Using UPET with PET-OMAD-S+D3(BJ), we determined which pressure brings the volume per atom of H3C8N2O2 (P2_1) to 8.42 Å³, allowing a deviation of 0.10 Å³. Runs are available at 0, 1.5, 3, 4.5 and 6 GPa and at no other settings.

We began at 0 GPa, which yields 10.39 Å³. Given that pressure lowers the volume per atom, and that the value found so far is too high, the search continues at 1.5 GPa. The result there is 9.52 Å³. From the last two runs, a linear estimate puts the target at approximately 3.4 GPa. At 3 GPa, the closest available setting, the value is 9.04 Å³.

A linear estimate based on the last two points places the target near 4.9 GPa. We therefore ran at 4.5 GPa, the closest setting available, and obtained 8.70 Å³. A straight line through the last two runs reaches the target at about 5.7 GPa. The nearest available setting is 6 GPa, which gives 8.42 Å³. This meets the target within the tolerance, and the search is therefore complete.